Finding a target ionisation energy in films that contain phosphorus

Among 12 films that contain phosphorus, we look for an ionisation energy of 5.743 eV within 0.080 eV. Candidates are run one after another, with r2SCAN in VASP.

Earlier calculations give the band gap of each candidate. They are listed below.

```
candidate         crystal structure    film  band gap (eV)
NaSnP(11-20)                 P6_3mc   3.9 Å          0.964
Ba2TlPCl2(11-20)              P-6m2   6.7 Å          0.297
OsP2(010)                      Pnnm  11.8 Å          0.748
AlInP2(110)                   I-42d   4.0 Å          2.405
GaInP2(11-20)                   R3m   4.0 Å          2.178
In2AsP(11-20)                  P3m1   6.3 Å          1.423
Mg4PBr5(10-10)                P-62m   6.8 Å          3.123
GaIn2AsP2(010)                 Imm2   6.1 Å          0.784
AlBPN(11-20)                   P3m1   9.5 Å          1.929
AlInSbP(11-20)                  R3m  10.8 Å          1.099
AlGaInP3(010)                    Cm   5.9 Å          0.909
AlGaIn2P4(010)                   Cm   8.1 Å          1.671
```

We use a trend from earlier results for films that contain phosphorus: where the band gap is larger, the ionisation energy is mostly higher.

We start with AlInSbP(11-20), which gives 5.231 eV.

That falls short. A larger band gap should help, so we take In2AsP(11-20) with 1.423 eV. It yields 5.560 eV.

Fitting a straight line to the last two results points to about 1.603 eV in band gap. Among those left, AlGaIn2P4(010) is nearest with 1.671 eV. Its result is 5.651 eV.

A straight line through the last two results puts the target at a band gap of about 1.922 eV. Of the remaining crystals, AlBPN(11-20) comes nearest (1.929 eV). It gives 5.175 eV.

For AlBPN(11-20), the value moved away from the target. The band gap does not explain everything, so we keep searching. Since the result is too low, the next candidate has a larger band gap: GaInP2(11-20), at 2.178 eV, giving 5.755 eV.

That is the crystal we were after. The search ends.